To determine at which pressure the lattice parameter a of ZrTiO4 (P2_1/m) comes to 5.32 Å (within 0.01 Å), we performed a series of PBE calculations with VASP. Runs can be carried out only at 0, 2.5, 5 and 10 GPa, with no intermediate settings.

Starting at 0 GPa, we obtain 5.37 Å. It is known that pressure usually shortens the lattice parameters. As the value reached so far is too high, the search moves to the side this points to, where 2.5 GPa gives 5.32 Å. This value is within the tolerance, so the search ends after two runs.